For AlBN2 (R3m), the biaxial strain in the (0001) plane is to be found at which the in-plane stress equals 8.2 GPa to within 0.9 GPa. The question is answered by calculations with PBEsol, using VASP 6.6.1. No settings other than -1.6, -0.8, +0.8 and +1.6 % were considered in the calculations.

A first run is made at +0.8 %. It gives 4.5 GPa. The next run used +1.6 %, which gave 8.6 GPa. This setting was chosen on the side indicated by physics, since more stretching needs more tensile stress and the preceding value was too low. This value lies within the tolerance, so the search was concluded after two runs. Interpolation between the runs places the exact value of 8.2 GPa at about +1.522 %.